The aim is to find, among 12 crystals of space group I4/mcm, a crystal whose maximum zone-centre phonon frequency without LO shift is 820.07 cm⁻¹, to within 20.00 cm⁻¹. Candidates are calculated one after the other using MACE-MPA-0 in MACE.

Each candidate's mean atomic mass is already available, as listed here.

```
candidate,mean atomic mass (u)
ScBiO3,60.4
ScAlO3,24.0
BaHfS3,82.4
Co2Cu,60.5
LaLuO3,72.4
GaInS3,56.1
Co2Ir,103.4
LaScO3,46.4
MgTiO3,24.0
SrAl2Cu2O6,33.2
TlS,118.2
LuGaO3,58.5
```

As a guide, earlier results show that crystals of space group I4/mcm with a higher mean atomic mass mostly have a lower maximum zone-centre phonon frequency without LO shift.

A first calculation for Co2Ir yields a maximum zone-centre phonon frequency without LO shift of 242.56 cm⁻¹. That is below the target. Next comes SrAl2Cu2O6, with a lower mean atomic mass of 33.2 u, and it gives 926.36 cm⁻¹. The last two results, joined by a straight line, suggest a mean atomic mass of about 44.1 u. Next is therefore LaScO3, at 46.4 u, the nearest remaining candidate, giving 712.26 cm⁻¹. Here the search comes to an end. Going by the rule that guided it and the results in hand, the crystal being sought would have a mean atomic mass between 33.2 u and 46.4 u. None of the candidates still untried falls there. For reference, the closest result was 926.36 cm⁻¹, obtained for SrAl2Cu2O6.